One at a time, candidates from 8 films with (001) faces are calculated with PBE in SIESTA, until one shows an electron affinity of 3.0 eV within 0.1 eV. The geometries come from an earlier relaxation with r2SCAN. The candidates and their band gap, as found in earlier calculations, are as follows.

```
candidate,crystal structure,film,band gap (eV)
ZrHfO4(001),P-42_1m,6.4 Å,3.97
RbBSe3(001),P2_1/c,8.9 Å,1.71
BiS2(001),C2/m,4.4 Å,1.51
NaBrO3(001),P2_13,6.7 Å,4.45
ZrO2(001),P2_1/c,5.2 Å,3.86
MoPbO4(001),I4_1/a,12.0 Å,2.62
HfTiO4(001),C2/m,19.6 Å,3.15
ZrTiO4(001),P2_1,5.1 Å,2.63
```

For films with (001) faces, earlier results suggest that the electron affinity is mostly smaller where the band gap is larger. The choice of candidates follows this trend.

First, NaBrO3(001) is calculated. Its electron affinity is 2.0 eV.

The value falls short of the target. Next is HfTiO4(001), which has a smaller band gap (3.15 eV), and it gives 3.4 eV.

On a straight line through the two latest results, the target corresponds to a band gap near 3.52 eV. Next is ZrO2(001), the closest of those left at 3.86 eV. It gives 3.0 eV.

That matches the target of 3.0 eV, and the search stops with this crystal.